**Searching over the biaxial strain in the (001) plane to reach a target density for Nb4AsP3 (C2)**

Our goal was a density of 7.42 g/cm³, within 0.02 g/cm³, for Nb4AsP3 (C2). The question was which biaxial strain in the (001) plane gave this, and we found out by calculation with LDA in VASP. We could only run calculations at -3, -2, -1 and 0 %, so we limited the search to these settings.

As a starting point we chose 0 %. The result was 7.12 g/cm³.

We were too low at this stage. Since stretching a crystal usually lowers its density, we moved to -2 %, on the side that should correct this. That run gave 7.35 g/cm³.

A linear estimate from the last two runs put the target near -2.6 %. We used -3 %, the closest setting we could take, and obtained 7.47 g/cm³.

The results for -3 % and -2 % lay on either side of the target of 7.42 g/cm³, but each was outside the tolerance. Because -3 % and -2 % were adjacent settings, the search stopped here. The nearest result came from -3 %, at 7.47 g/cm³. Interpolating linearly, we found that the target would be met at about -2.6 %.